Finding a crystal with a chosen maximum atomic spin moment among films that contain gold

Question: which of 8 films that contain gold reaches a maximum atomic spin moment of 4.007 μB, within 0.100 μB? I answer it one calculation at a time, with PBE in FLEUR MaX-R8.1. Structural relaxation was done separately, with PBEsol.

Earlier calculations give the density of states near the Fermi level of each candidate:

| candidate | crystal structure | film | DOS within 0.2 eV of the Fermi level (states/eV per atom) |
|---|---|---|---|
| Fe2Au3(111) | – | 12 Å, Fe at the surface | 1.0 |
| Ni3Au2(111) | – | 10 Å, Au at the surface | 1.2 |
| TiAu2(100) | I4/mmm | 8.5 Å | 0.8 |
| TiAu(110) | Pmma | 7.3 Å | 1.0 |
| Ni2Au3(111) | – | 12 Å, Ni at the surface | 1.4 |
| TiCu2Au(110) | P4/mmm | 8.9 Å | 0.9 |
| MnAu2(001) | I4/mmm | 17.4 Å | 0.4 |
| BaMnAu2(110) | P4/mmm | 9.7 Å | 0.7 |

Earlier results for films that contain gold show that those with a higher density of states near the Fermi level mostly have a smaller maximum atomic spin moment. I use this to choose candidates.

I start with TiAu(110). Its maximum atomic spin moment comes out at 0.729 μB. Too low a result was obtained, and the next candidate, MnAu2(001), was picked for its lower density of states near the Fermi level of 0.4 states/eV per atom. Its result is 3.971 μB. This crystal fits, which ends the search.